The search covers 15 crystals of four elements. The goal is an estimated Vickers hardness within 0.3 GPa of 6.1 GPa, computed with PET-OMat-S in UPET for one candidate after another.

Known formation energies from earlier calculations, one per candidate:

| candidate | structure | formation energy (eV/atom) |
|---|---|---|
| Al5GaAs3P3 | P3m1 | -0.517 |
| AlGaIn2Sb4 | Pmm2 | -0.115 |
| Ga4InSb4P | R3m | -0.113 |
| AlGa3In2P6 | Pm | -0.373 |
| Al3GaIn2P6 | P3m1 | -0.431 |
| Al4Ga2Sb3As3 | Pm | -0.251 |
| GaIn2AsP2 | Cc | -0.273 |
| AlGa3InP5 | R3m | -0.404 |
| In4SbAsP2 | Amm2 | -0.167 |
| Al2InAs2P | I-4m2 | -0.416 |
| Al3Ga3Sb4As2 | Pmm2 | -0.206 |
| Al4In4Sb5As3 | Pmm2 | -0.182 |
| GaIn6As6P | R3m | -0.224 |
| Al3GaIn4N8 | Cm | -0.511 |
| Al4GaBN6 | P3m1 | -1.093 |

The choice follows a trend from earlier results for crystals of four elements: where the formation energy is higher, the estimated Vickers hardness is mostly lower.

Al3GaIn4N8 is calculated first and gives 11.7 GPa. This is too high, so the next candidate has a higher formation energy: Ga4InSb4P, at -0.113 eV/atom. It gives 3.8 GPa. A straight line through the last two results puts the target at a formation energy of about -0.229 eV/atom. Of the remaining candidates, GaIn6As6P comes nearest (-0.224 eV/atom) and gives 4.1 GPa. This is too low, so the next candidate has a lower formation energy: Al2InAs2P, at -0.416 eV/atom. It gives 5.3 GPa. The last result is below the target, so Al3GaIn2P6 follows, whose formation energy of -0.431 eV/atom is lower. It yields 6.0 GPa. The result meets the target, so this crystal ends the search.